**Adjustment of pressure to obtain a prescribed lattice parameter c for WMoO6 (P4mm)**

This section describes a search for the pressure that brings the lattice parameter c of WMoO6 (P4mm) to 3.89 Å, with a tolerance of 0.01 Å. All runs use PET-MAD-S 1.6 in UPET 0.3.1. Runs are possible at the following settings only: 0, 3, 6 and 9 GPa.

The search is started at 0 GPa, where 4.05 Å is found.
Because pressure usually shortens the lattice parameters and the current value is too high, 3 GPa is chosen for the next run. It yields 3.98 Å.
The last two runs are joined by a straight line, which meets the target at roughly 6.9 GPa. A run at 6 GPa, the nearest available setting, yields 3.93 Å.
A straight line through the last two runs reaches the target at about 8.4 GPa. The nearest available setting, 9 GPa, is used next and gives 3.89 Å.
This result is accepted as within the tolerance, and the search is concluded.